# Screening of crystals of space group R-3c for a target minimum direct gap

We searched 12 crystals of space group R-3c for a crystal whose minimum direct gap equals 0.875 eV to within 0.200 eV, calculating one candidate at a time with r2SCAN in VASP 6.6.1. Before the properties were calculated, each structure had been relaxed at the PBE level. The table below lists the mean atomic mass, known in advance for each candidate.

```
candidate  mean atomic mass (u)
LuBO3                        47
InBO3                        35
YAlO3                        33
YGaO3                        41
Y2O3                         45
LuScS3                       63
KBiO3                        59
LiBiO3                       53
GaBO3                        26
AlBO3                        17
LiNbO3                       30
ScInO3                       42
```

Among crystals of space group R-3c, earlier results showed that the minimum direct gap was mostly smaller where the mean atomic mass was higher, and candidates were chosen accordingly.

The initial candidate, ScInO3, gave a minimum direct gap of 2.407 eV. The value was above the target. A crystal with a higher mean atomic mass, LiBiO3 at 53 u, was calculated next and yielded 0.878 eV. This crystal met the requirement, and the search ended after two runs.